The target is a minimum direct gap of 3.179 eV, within 0.100 eV, among 11 crystals of space group R3m. Each candidate's minimum direct gap is calculated in turn with r2SCAN+rVV10 in VASP. The geometries come from a prior relaxation with r2SCAN.

Each candidate's mean atomic mass is known beforehand and listed here.

```
candidate        mean atomic mass (u)
Cs3RbLi2In2Br12                 84.33
Cs3RbLi2In2Cl12                 57.66
Ga3In2N5                        50.88
Cs3RbLi2In2I12                 112.53
Cs3RbLi2In2F12                  47.78
Ga7As6P                         69.18
AlGa2InSb4                      96.04
Mg4Zn3O7                        28.95
MgZnS2                          38.45
Cd2TeSe                        107.85
ZrTiPb2O6                       64.95
```

Among crystals of space group R3m, a higher mean atomic mass has mostly gone with a smaller minimum direct gap in earlier results. That guided the choice here. The search begins with Cs3RbLi2In2Cl12, whose minimum direct gap is 3.970 eV. That is too high, so the next candidate has a higher mean atomic mass: Ga7As6P, at 69.18 u. It gives 1.055 eV. A linear estimate through the last two results puts the mean atomic mass at about 60.79 u. The nearest remaining crystal, ZrTiPb2O6 at 64.95 u, gives 3.125 eV. This crystal is the one being sought, so the search ends after three runs.